Picking one of the crystals of space group I-4 by its band gap

Our question: which of 11 crystals of space group I-4 has a band gap of 2.0 eV, within 0.1 eV? We calculate the band gap for one candidate at a time, with PBE in VASP 6.6.1. From earlier calculations, we have the following values of formation energy.

```
candidate,formation energy (eV/atom)
ZnGa2Te4,-0.38
AlGaAu2S4,-0.47
ZnSO4,-1.44
SiGe5N8,-0.15
MgCu2SnTe4,-0.31
BaSrHfTiO6,-3.24
GaCuBTe4,-0.01
HfGe2SnO8,-2.06
BaCaWPbO6,-2.41
SrZrTiPbO6,-2.81
AlGaAg2Te4,-0.32
```

Here a rule from crystals of space group I-4 helps. As the formation energy goes up, the band gap mostly goes down in these crystals. We choose accordingly.

1. First up: MgCu2SnTe4. We get a band gap of 0.0 eV.
2. To bring the value up, the next candidate has a lower formation energy: BaCaWPbO6 (-2.41 eV/atom). The result is 2.7 eV.
3. A linear estimate from the last two results points to a formation energy near -1.87 eV/atom. The closest remaining candidate is HfGe2SnO8, with -2.06 eV/atom. Its result is 2.1 eV.

We have found the crystal we were looking for. The search is over.